### Comparing point defects in crystals that contain scandium against a target substitution energy

Which of 11 point defects in crystals that contain scandium has a substitution energy of 5.453 eV, within 0.300 eV? The substitution energy is calculated for one candidate at a time, with PBE in VASP 6.6.1. Below, the change in volume per atom of each candidate is given as found in earlier calculations.

| candidate | crystal structure | defect | change in volume (%) |
|---|---|---|---|
| Sc2GaInO6 | R3 | Cd-doped, cell of 40 atoms | 2.520 |
| Sc2AlGaIn2N6 | Pmm2 | Hg-doped, cell of 24 atoms | 1.253 |
| ScGaInN3 | P3m1 | Ge-doped, cell of 24 atoms | 0.903 |
| YScGaN3 | P3m1 | S-doped, −3% biaxial strain in the (0001) plane, cell of 24 atoms | 2.994 |
| ScN | rock salt | Si-doped, cell of 32 atoms | 4.322 |
| Sc5InN6 | P2/m | O-doped, cell of 24 atoms | −0.279 |
| Sc4InN5 | I4/m | Al-doped, cell of 30 atoms | −1.528 |
| Y3Sc2AlN6 | P3m1 | Ti-doped, cell of 36 atoms | −1.362 |
| Sc2AlInN4 | C2/m | Pb-doped, cell of 32 atoms | 2.949 |
| YScInN3 | Imm2 | Zn-doped, cell of 30 atoms | −0.735 |
| LuY2ScO6 | P3m1 | Mg-doped, cell of 40 atoms | −0.202 |

Within point defects in crystals that contain scandium, those with a larger change in volume per atom have mostly shown a higher substitution energy in earlier results, and this guides the search.

First in line is Pb-doped Sc2AlInN4, with a calculated value of 7.244 eV. The result lies above the target. The next candidate therefore has a smaller change in volume per atom: Hg-doped Sc2AlGaIn2N6, at 1.253 %, which gives 3.206 eV. Next comes Cd-doped Sc2GaInO6, whose change in volume per atom of 2.520 % is closest to the linear estimate of 2.197 %. Its result is 3.702 eV. The search ends here without a match. From the results so far and the rule that guided the search, the wanted crystal should have a change in volume per atom between 2.520 % and 2.949 %, but none of the untried candidates falls in that range. The closest result came from Cd-doped Sc2GaInO6, at 3.702 eV.